We determine, with PBEsol in VASP, the biaxial strain in the (001) plane at which SrCl2 (fluorite) attains a maximum zone-centre phonon frequency without LO shift of 204 cm⁻¹ to within 2 cm⁻¹. Calculations are available only at -4.5, -3, -1.5 and 0 %.

We begin at −1.5 % and obtain 192 cm⁻¹.

This is too low, and one run does not show the direction, so a second run follows at −4.5 %. It gives 215 cm⁻¹.

The last two results, joined by a straight line, meet the target near −3.1 %. At −3 %, the closest available setting, the value is 203 cm⁻¹.

This is within tolerance, and the search ends.